Which of 11 gallium-doped crystals has a substitution energy of 0.95 eV, within 0.05 eV? The substitution energy is calculated for one candidate at a time with PBE in VASP.

Earlier calculations give the change in volume per atom of each candidate:

```
candidate	crystal structure	defect	change in volume (%)
ScNbSi2O8	I-4m2	Ga-doped, cell of 36 atoms	2.150
Ta2Si	I4/mcm	Ga-doped, cell of 24 atoms	0.633
ZnHgS2	P3m1	Ga-doped, cell of 36 atoms	1.334
SiC	Imm2	Ga-doped, cell of 30 atoms	0.711
SrAl2Si2	P-3m1	Ga-doped, cell of 30 atoms	-0.004
Sn4SeS7	R3m	Ga-doped, cell of 24 atoms	-2.160
SiGe2Sn	R3m	Ga-doped, cell of 28 atoms	-0.010
Ti6Sn2B	P-62m	Ga-doped, cell of 27 atoms	-1.540
YScInN3	Imm2	Ga-doped, cell of 30 atoms	-0.963
PbTiO3	P4mm	Ga-doped, cell of 30 atoms	0.217
ZnAl6	R-3m	Ga-doped, cell of 28 atoms	0.344
```

The choice of candidate follows a pattern seen earlier for gallium-doped crystals. Where the change in volume per atom is larger, the substitution energy is mostly higher as well.

1. The calculation for Ga-doped ZnAl6, the first candidate, gives 0.12 eV.
2. This is too low, so a crystal with a larger change in volume per atom is next: Ga-doped SiC, with 0.711 %. It gives 0.95 eV.

That settles the search: this crystal is the one wanted.